# Tuning the band gap of CsPbBrCl2 (P4/mmm) by share of Cl replaced by I

The aim is the share of Cl replaced by I at which CsPbBrCl2 (P4/mmm) has a band gap of 1.769 eV, within 0.020 eV. Runs with HSE06@PBE in GPAW are used to find it. Structures used here come from an earlier relaxation with PBEsol. Runs are available only at 0, 25, 50, 75 and 100 %.

At 25 %, the first result is 2.109 eV. Too high, but the direction is not yet known, so the next run is at 50 %. It gives 1.818 eV.

Since the target was not yet reached, the search goes further to 100 %, which gives 1.669 eV. A linear estimate from the last two results puts the target near 66 %. The closest setting is 75 %, which gives 1.762 eV. This is within the tolerance. The search ends after four runs.